Here we go through 15 crystals that contain palladium, calculating the density of states near the Fermi level of one at a time with PBEsol in Quantum ESPRESSO 7.5, until one reaches 0.83 states/eV per atom within 0.05 states/eV per atom. Here are the volumes per atom of the candidates, from calculations done before.

```
candidate,volume per atom (Å³)
In3Pd2 (P-3m1),19.550
Ni3Pd2PtRu2 (Pmm2),12.819
CoPd3Ge2 (Amm2),14.386
Pd2Pb3 (P-3m1),23.072
MnFeCo3Pd3 (Amm2),12.572
CoPdGe2 (Pmn2_1),14.259
NiPdSi (half-Heusler),14.096
ZnIn2Pd (Pmm2),18.305
Ni2Pd (P-3m1),12.025
CoPdSi2 (P2_1),12.184
MnPdTe2 (P-3m1),21.228
Zr2ZnPd (P4/mmm),17.916
Fe3Co3Pd (R3),11.509
TiPdSi (P4/nmm),15.199
HgPd (P4/mmm),16.984
```

In earlier results for crystals that contain palladium, a larger volume per atom usually came with a lower density of states near the Fermi level. The search makes use of this.

The first candidate is MnPdTe2, and its density of states near the Fermi level comes out as 0.52 states/eV per atom. Since the value is too low, we move to ZnIn2Pd, which has a smaller volume per atom (18.305 Å³). The result is 0.30 states/eV per atom. With ZnIn2Pd, we moved away from the target, which the rule of thumb did not predict. The volume per atom alone does not decide the outcome. The search continues. We need a higher value, so we choose NiPdSi with its smaller volume per atom of 14.096 Å³. It gives 0.59 states/eV per atom. We need a higher value, so we choose CoPdSi2 with its smaller volume per atom of 12.184 Å³. It gives 0.42 states/eV per atom. This goes against the rule of thumb, since CoPdSi2 moved away from the target. The volume per atom is clearly not the only factor, and the search goes on. Since the value is too low, we move to Fe3Co3Pd, which has a smaller volume per atom (11.509 Å³). The result is 0.84 states/eV per atom. This is the crystal we were after, which ends the search after five runs.